This search looked among 12 films that contain calcium for one with an ionisation energy of 4.794 eV, within 0.200 eV, calculating one candidate after another with HSE06@PBE in GPAW. The structures used here came from an earlier relaxation with PBE.

For each candidate the band gap was known from earlier calculations, as listed in the following table.

```
candidate	crystal structure	film	band gap (eV)
CaMgS2(001)	–	10 Å, Ca at the surface	3.90
CaLiAs(10-10)	P-62m	12.4 Å	1.39
CaWO4(001)	I4_1/a	5.8 Å	6.11
CaO(110)	rock salt	8.6 Å	3.43
Ca2BrF3(111)	–	13 Å, Br at the surface	5.41
CaHF(110)	half-Heusler	5.8 Å	4.69
Ca3Se2S(11-20)	P-6m2	6.1 Å	2.83
CaZnF4(001)	I4_1/a	11.2 Å	7.30
CaClF(11-20)	P6_3/mmc	3.9 Å	7.33
CaCN2(11-20)	R-3m	7.4 Å	4.06
BaCaF4(11-20)	R-3m	6.3 Å	7.23
KCaCO3F(11-20)	P-6m2	7.7 Å	5.49
```

Among films that contain calcium, earlier results had shown that the ionisation energy was mostly higher where the band gap was larger. The candidates were picked with this in mind.

For KCaCO3F(11-20), the first candidate, the ionisation energy came out as 7.078 eV. Being too high, the result pointed to a smaller band gap. CaO(110) (3.43 eV) was calculated next and gave 4.791 eV. This was the crystal that was sought, and the search stopped after two runs.